### Identification of a crystal with a target effective electron mass among crystals of four elements

A crystal with an effective electron mass of 0.25 mₑ, within 0.03 mₑ, was searched for among 11 crystals of four elements. To this end, the effective electron mass was computed with GPAW 26.7.0, using LDA, for one candidate at a time. All calculations were performed on geometries previously relaxed with PBEsol.

Below, the band gap known from earlier calculations is tabulated for each of the candidates.

```
candidate	structure	band gap (eV)
YTaSi2O8	I-4m2	3.383
Mg2Zn2Te3Se	Pm	0.648
AgBiTeCl2	Cmcm	1.640
Li2TaSbO6	R3	3.075
BeCd2PbSe4	Pmm2	0.589
AlGaPbO4	Cc	3.675
Mg3Zn2CdO6	P1	1.600
Rb2IBrO6	R3m	2.999
LiCNO	R3m	4.528
KLaSn2O6	P4/mmm	1.421
BaZr2PbO6	Cm	3.372
```

Candidates were selected with the help of earlier results for crystals of four elements, which show that a larger band gap mostly coincides with a larger effective electron mass.

Initially, BeCd2PbSe4 was calculated, and its effective electron mass was found to be 0.17 mₑ. Since the value fell short of the target, Mg2Zn2Te3Se, with a larger band gap of 0.648 eV, was calculated next, yielding 0.10 mₑ. The value for Mg2Zn2Te3Se runs against the assumed trend and lies further from the target, which shows that more than the band gap is involved. Further candidates were considered. Since the value fell short of the target, KLaSn2O6, with a larger band gap of 1.421 eV, was calculated next, yielding 0.21 mₑ. A straight line through the last two results put the target at a band gap of about 1.702 eV. Of the candidates left, AgBiTeCl2 came nearest, at 1.640 eV, and gave 0.26 mₑ. After four runs, AgBiTeCl2 was identified as meeting the target of 0.25 mₑ, with 0.26 mₑ.